Screening crystals that contain hafnium for a given minimum direct gap

The goal is a crystal with a minimum direct gap of 0.318 eV. A deviation of up to 0.040 eV is accepted. There are 10 crystals that contain hafnium to choose from. We calculate them one by one with optB88-vdW in CP2K 2026.2. The geometries come from an earlier relaxation with r2SCAN+D3(BJ). We already know the mean atomic mass of every candidate. The values are listed here.

<table>
<tr><th>candidate</th><th>structure</th><th>mean atomic mass (u)</th></tr>
<tr><td>HfSnS4</td><td>P-3m1</td><td>71</td></tr>
<tr><td>ZrHf2Se4S2</td><td>Cm</td><td>92</td></tr>
<tr><td>ZrHf2Te2S4</td><td>C2/m</td><td>92</td></tr>
<tr><td>ZrHfSn2S8</td><td>Pm</td><td>64</td></tr>
<tr><td>ZrHf2SeS5</td><td>P3m1</td><td>76</td></tr>
<tr><td>HfPtSe3S</td><td>P3m1</td><td>107</td></tr>
<tr><td>HfS2</td><td>CdI2 type</td><td>81</td></tr>
<tr><td>HfSn2SeS5</td><td>P3m1</td><td>73</td></tr>
<tr><td>Zr2HfS6</td><td>P-3m1</td><td>61</td></tr>
<tr><td>ZrHf2TiSe8</td><td>P2</td><td>94</td></tr>
</table>

For crystals that contain hafnium, a higher mean atomic mass mostly goes with a smaller minimum direct gap. The search uses this trend to pick candidates. The search begins with ZrHfSn2S8, which gives a minimum direct gap of 1.260 eV. Since the result is too high, ZrHf2TiSe8 comes next. Its mean atomic mass of 94 u is higher. The calculation gives 0.323 eV. This crystal meets the target of 0.318 eV. No more candidates need testing.